For LiCl (wurtzite), the biaxial strain in the (0001) plane is varied until the mean nearest-neighbour distance comes within 0.001 Å of 2.356 Å. All runs use SCAN in GPAW 26.7.0. No setting other than -2.4, -1.6, -0.8 and 0 % is open for a run.

Starting at -1.6 % gives a value of 2.347 Å. A value that is too low calls for a change of setting. It is known that stretching a crystal usually moves its atoms apart. This points to -0.8 %. With -0.8 %, the value is 2.356 Å. The result of 2.356 Å at -0.8 % meets the target of 2.356 Å. In total the search needed two runs.